The question is at which biaxial strain in the (010) plane the in-plane stress of Ti3NbO8 (P2/m) reaches -1.7 GPa, within 0.4 GPa. Calculations with PBEsol in VASP are used to answer it. Calculations are available only at -1, -0.5, +0.5 and +1 %.

Starting at -1 %, the calculation returns -3.8 GPa.

The value so far is too low. It is known that more stretching needs more tensile stress. The next run therefore uses -0.5 %, which gives -1.9 GPa.

With this value the target is reached within the tolerance. The search is complete.